Target: a volume per atom of 14.87 Å³ for FePd3 (Cu3Au type), within 0.03 Å³. The biaxial strain in the (110) plane is varied in PBE runs with SIESTA. Calculations can be done at 0, +0.8, +1.6 and +2.4 % and at no other settings.

At 0 %, the first run gives 14.68 Å³.

Stretching a crystal usually gives it more volume. With the current value too low, the next setting is +0.8 %, which yields 14.79 Å³.

Drawing a straight line through the last two results puts the target near +1.38 %. The closest available setting is +1.6 %, which gives 14.96 Å³.

The results for +0.8 % and +1.6 % lie on either side of the target 14.87 Å³, but neither is within tolerance. The closest is +0.8 % at 14.79 Å³. A straight line between the two results reaches the target at about +1.18 %.